Search over biaxial strain in the (001) plane for a chosen density of Ge5Sn (C2/m)

Runs with PET-MAD-S 1.6 in UPET are used to find the biaxial strain in the (001) plane at which Ge5Sn (C2/m) reaches a density of 5.38 g/cm³. A deviation of up to 0.01 g/cm³ is accepted. Calculations are available only at -1, -0.5, 0, +0.5 and +1 %.

The search starts at +1 %. The result is 5.28 g/cm³. A result that is too low calls for a change of setting. The change is chosen because stretching a crystal usually lowers its density. 0 % is taken next. It yields 5.35 g/cm³. A linear estimate from the last two runs puts the target near −0.43 %. The closest setting that can be used is −0.5 %. The run there gives 5.38 g/cm³. The result matches the target of 5.38 g/cm³ within the tolerance. No further run is needed.

Below, each run appears as one row. The rows follow the order in which the runs were made.

| strain (%) | density (g/cm³) |
|---|---|
| 1 | 5.28 |
| 0 | 5.35 |
| −0.5 | 5.38 |